### Finding a crystal with a given mean nearest-neighbour distance among crystals of space group P1

The task: find one of 10 crystals of space group P1 whose mean nearest-neighbour distance is 2.0622 Å, within 0.0300 Å. We calculate candidates one by one with PET-MAD-S 1.6 in UPET. The mean atomic mass of every candidate is already known. The table lists it.

```
candidate,mean atomic mass (u)
HfZn3AlGa2,77.3
Si3SnSe7S,65.7
Mg4Ga2Ag2Se3S5,53.1
AlGaCu2SeS3,49.9
In2Cu2Te2SeS,90.4
Nb4AsP3,67.4
Mg4SiGe3N8,28.5
Zr2HfTiO8,44.7
TaNbN,96.0
TaNbGeSe,106.4
```

The choice follows a trend from earlier results for crystals of space group P1: a higher mean atomic mass mostly comes with a larger mean nearest-neighbour distance.

The first candidate is Mg4Ga2Ag2Se3S5. Its mean nearest-neighbour distance comes out as 2.3821 Å. Too high. Mg4SiGe3N8 has a lower mean atomic mass, 28.5 u. Its result is 1.8749 Å. The last two results give a linear estimate: a mean atomic mass of about 37.6 u. We take Zr2HfTiO8, at 44.7 u, as the nearest remaining candidate. It gives 1.9867 Å. Fit a straight line to the last two results. The target sits at a mean atomic mass of about 55.6 u. AlGaCu2SeS3, with 49.9 u, is the best match left and yields 2.2946 Å. Compare the remaining candidates with the range from 44.7 u to 49.9 u. The results so far and the search rule put the wanted mean atomic mass inside this range. No untried candidate lies inside it. The search therefore ends without a result. Of the crystals computed, Zr2HfTiO8 gives the closest value, 1.9867 Å.